Search for a specified volume per atom among crystals of space group Pm

The task is to identify which of 8 crystals of space group Pm has a volume per atom of 26.81 Å³, within 0.60 Å³. The volume per atom is calculated for one candidate at a time with PBE in VASP. For all candidates, the mean atomic mass is available in advance, as given in the following table.

```
candidate,mean atomic mass (u)
Al3B5As8,45.90
SiGe5Sn2,78.58
Zr2TiWSi4,65.81
TiFe3B4,32.33
ScZrMn12P7,48.20
AlGaIn2As3N,70.64
Mn2Cd4Te3Se3,98.27
ZrTi2Pb3O9,63.50
```

Among crystals of space group Pm, a higher mean atomic mass has in earlier results mostly gone with a larger volume per atom. The choice of candidates is guided accordingly.

A first calculation, for Al3B5As8, gives 17.33 Å³. Since the result falls short of the target, the next candidate should have a higher mean atomic mass. This is AlGaIn2As3N (70.64 u), which gives 22.65 Å³. To raise the result, the next crystal has a higher mean atomic mass: SiGe5Sn2, at 78.58 u. Its calculation gives 26.49 Å³. This is the crystal that was sought, and the search ends.